Among 8 crystals of space group I4/m, I looked for one with a band gap of 2.83 eV, within 0.06 eV. I calculated the band gap with PBEsol+U in SIESTA 5.4.2, one candidate at a time. I took the crystal structures as relaxed with PBE and did not relax them again.

The table below gives the known mean atomic mass of every candidate.

| candidate | mean atomic mass (u) |
|---|---|
| Sr2ZrTiO6 | 41.03 |
| HfPbO3 | 86.74 |
| PbTiO3 | 60.61 |
| PbZrO3 | 69.28 |
| SnPbO3 | 74.78 |
| Sr2HfTiO6 | 49.76 |
| Sr2TiSnO6 | 43.78 |
| Sr2TiPbO6 | 52.63 |

Among crystals of space group I4/m, the earlier calculations mostly pair a higher mean atomic mass with a smaller band gap. I applied this rule only to crystals of space group I4/m when choosing the next candidate. The first candidate was Sr2TiPbO6. Its band gap came out as 1.42 eV. The value lies below the target, so I went on to Sr2ZrTiO6, whose mean atomic mass is lower (41.03 u). It gave 2.81 eV. The value is close enough to 2.83 eV, so this crystal is the one I wanted, found after two runs.